Setting the volume per atom of Al2GaAs2P (Cm) by varying the strain along [100] under uniaxial stress

Sought: the strain along [100] under uniaxial stress that brings the volume per atom of Al2GaAs2P (Cm) to 22.63 Å³, within 0.03 Å³. Each run uses PBE in the unnamed code. The choice is limited to 0, +1.2, +2.4 and +3.6 %, since calculations are possible at these settings and at no others.

A first run at +2.4 % yields 22.96 Å³. It is known that stretching a crystal usually gives it more volume. Because the current value is too high, the next run used 0 % and obtained 22.63 Å³. This is within the tolerance. The search is complete after two runs.